# Finding the biaxial strain in the (001) plane that gives ZrRu (CsCl type) a wanted density

At which biaxial strain in the (001) plane does the density of ZrRu (CsCl type) reach 9.342 g/cm³, within 0.030 g/cm³? We answer this with PET-OMAD-S calculations in UPET 0.3.1. Keep in mind that runs can be done at -2.4, -1.2, 0, +1.2 and +2.4 % and nowhere in between.

A first run at 0 % gives 9.480 g/cm³. The current value is too high. Since stretching a crystal usually lowers its density, we choose +1.2 %, and the result is 9.326 g/cm³. 9.326 g/cm³ at +1.2 % meets the target. In total we needed two runs.